## Finding the thickness of a film with (100) faces that gives ZrAg (P4/nmm) a chosen surface energy

This section follows a search for the thickness of a film with (100) faces at which the surface energy of ZrAg (P4/nmm) equals 1.828 J/m² within 0.001 J/m², using PBEsol in VASP. We cannot choose the setting freely, because runs are possible only at 3.4, 5.2, 6.9 and 8.6 Å.

At 5.2 Å, the starting point, the result is 1.801 J/m². The result is too low, but from one point we cannot yet see the direction. A second run at 3.4 Å gives 1.751 J/m². That step went in the wrong direction. A run on the other side, at 8.6 Å, yields 1.831 J/m². The runs at 5.2 Å and 8.6 Å fall on either side of the target, so we try 6.9 Å between them. This yields 1.828 J/m². With this value inside the tolerance, the search is complete after four runs.